### Screening crystals that contain lead for a desired effective electron mass

Calculations with vdW-DF-C09 in SIESTA 5.4.2 are used to find, among 13 crystals that contain lead, a crystal with an effective electron mass of 0.418 mₑ, within 0.010 mₑ. The candidates are treated one at a time. Structural relaxation had been carried out beforehand with PBEsol, and the resulting structures were used without further change. For each candidate, the band gap has been determined in previous calculations, as summarised in the table below.

```
candidate           structure  band gap (eV)
ZrTiPb2O6                Amm2          2.203
K2SnPbIBr5               Pmmm          0.642
ZnPbSb4O12              P-31m          1.840
Sr2ZrPbO6                P4/m          1.319
MgPbSb4O12              P-31m          2.255
SnPbO3       cubic perovskite          1.058
Tl2SnPbIBr5              Pmmm          0.530
ZrSnPb2O6               Fm-3m          2.466
CdPbSb4O12              P-31m          1.764
SrPbSb4O12              P-31m          2.423
Pb5Te2Se2S                R3m          0.481
SrZrSnPbO6                I-4          3.298
CaPbSb4O12              P-31m          2.447
```

In selecting candidates, use is made of the observation, based on earlier results for crystals that contain lead, that a larger band gap is mostly associated with a larger effective electron mass. For Pb5Te2Se2S, the first crystal considered, the effective electron mass comes out as 0.124 mₑ. Since the result falls short of the target, the next candidate is chosen with a larger band gap. This is ZrSnPb2O6, with a band gap of 2.466 eV, and its calculation yields 0.275 mₑ. The result is below the target, which points to a crystal with a larger band gap. For SrZrSnPbO6, with a band gap of 3.298 eV, the value obtained is 0.420 mₑ. The result matches the target of 0.418 mₑ within the tolerance, so this crystal is identified as the one sought.